# A crystal with the wanted formation energy among crystals that contain germanium

Using VASP with PBE+U, candidates among 12 crystals that contain germanium are calculated one by one until one has a formation energy of −2.077 eV/atom, within 0.070 eV/atom.

Listed here: volume per atom for every candidate, taken from earlier calculations.

```
candidate     structure  volume per atom (Å³)
EuY3Pd4Ge4         Pmmn                  20.2
GdNiGe             Pnma                  18.4
EuPtGe2            Immm                  21.2
Gd2Re3Si2Ge2     P2_1/c                  17.2
YFeGeO5              P1                  12.9
SrFe3Ge4O12          C2                  12.9
Gd5Ge2Sb2          Cmce                  27.2
Ba2MnGe2O7      P-42_1m                  17.2
NiAg2Ge2O6         Fdd2                  14.7
LiCrGe3O8            Pc                  13.5
RbNiGe3O8            C2                  17.0
Mn6PtGe2O9        Fm-3m                  14.2
```

Choice of candidate uses a trend from earlier results: among crystals that contain germanium, those with a larger volume per atom mostly have a higher formation energy.

For EuPtGe2, taken first, the formation energy is −0.733 eV/atom.

Since the value is too high, a crystal with a smaller volume per atom is chosen next. This is Mn6PtGe2O9, with 14.2 Å³, and it gives −1.746 eV/atom.

The result is above target. Next comes YFeGeO5, whose volume per atom is smaller at 12.9 Å³, and it gives −2.490 eV/atom.

Drawing a straight line through the two latest points gives a volume per atom of roughly 13.6 Å³. LiCrGe3O8, with 13.5 Å³, is nearest and yields −2.090 eV/atom.

This is the crystal that was looked for, so the search stops here.